**Identifying, among crystals of space group Pmm2, a crystal with a specified formation energy**

The aim here is to identify, among 10 crystals of space group Pmm2, a crystal whose formation energy equals -0.635 eV/atom within 0.030 eV/atom. Candidates are calculated one after another with r2SCAN+D3(BJ)-ATM in the unnamed plane-wave code. For each candidate, the mean atomic mass is already available and is listed below.

\begin{tabular}{lr}
\hline
candidate & mean atomic mass (u) \\
\hline
TaWMo2As4 & 107 \\
CuIrMo2 & 112 \\
ZnSn3O4 & 61 \\
Al2In2SbAsP2 & 68 \\
SrHgPI & 112 \\
TaWMo2N4 & 77 \\
Hg4Te3S & 152 \\
Zn4Te3S & 85 \\
Nb2CuIr & 110 \\
Zn2Hg2Te3S & 118 \\
\hline
\end{tabular}

Earlier results for crystals of space group Pmm2 show that those with a higher mean atomic mass mostly have a higher formation energy, and this guides the choice of candidates.

The first candidate is Hg4Te3S, for which the formation energy comes out as -0.184 eV/atom.

To lower the result, the search moves to a lower mean atomic mass, selecting Zn2Hg2Te3S (118 u). The value obtained is -0.389 eV/atom.

A straight line through the preceding two results meets the target at a mean atomic mass of approximately 77 u. The candidate closest to this is TaWMo2N4, with 77 u, and it yields -0.629 eV/atom.

This crystal is therefore the one sought, and the search ends.